## Searching crystals that contain lead for a target shear modulus

Target: a shear modulus of 53.0 GPa, within 3.0 GPa, from a pool of 13 crystals that contain lead. Each run covers one candidate, using MACE-MPA-0 in MACE.

From earlier calculations, the formation energy of every candidate is already known:

| candidate | formation energy (eV/atom) |
|---|---|
| Ge3Pb2C (P3m1) | 0.55 |
| Ti4Pt4Sn3Pb (P-43m) | -0.76 |
| LiAlPb2O6 (P-31m) | -1.50 |
| Ba2Zr3PbO9 (P4/mmm) | -3.10 |
| ZrTaPb2O6 (Fm-3m) | -2.40 |
| CaTi2PbO6 (Pmm2) | -2.88 |
| BaSn2PbO6 (Fm-3m) | -1.92 |
| ZrHfPb2O6 (R3m) | -2.66 |
| K2Si2Pb2O7 (P-3) | -2.27 |
| SrHf2PbS6 (Amm2) | -1.41 |
| BaTaAlPbO6 (F-43m) | -2.76 |
| HfRuPb2O6 (P4/mmm) | -1.89 |
| SnPb7 (Pmm2) | 0.27 |

For crystals that contain lead, earlier results mostly pair a higher formation energy with a lower shear modulus. Candidates are picked with this in mind.

Starting from ZrHfPb2O6, the calculated shear modulus is 57.3 GPa. Above target, so we choose a higher formation energy. K2Si2Pb2O7 (-2.27 eV/atom) gives 21.2 GPa. With the result too low, we turn to ZrTaPb2O6, which has a lower formation energy (-2.40 eV/atom). Result: 54.6 GPa. Here the search ends, since this is the crystal that was looked for.